# Adjustment of the biaxial strain in the (11-20) plane for a chosen strain normal to the plane of MgZnO2 (P3m1)

The question here is at which biaxial strain in the (11-20) plane the strain normal to the plane of MgZnO2 (P3m1) reaches 1.67 %, within 0.20 %. I answered it with PET-MAD-S 1.6 calculations in UPET 0.3.1. I could run the calculations only at the following settings: -1.5, -0.75, +0.75 and +1.5 %.

The starting point was +1.5 %, where the value came out as -1.45 %. It is known that a crystal that is stretched in a plane usually gets thinner across it. Because the current value was too low, this pointed to -0.75 % as the next setting, and the run there gave 0.82 %. According to a linear estimate, the target lies at about -1.59 %. The run at -1.5 %, as close to this as the settings allow, gave 1.67 %. With this value inside the tolerance, I ended the search, having made three runs.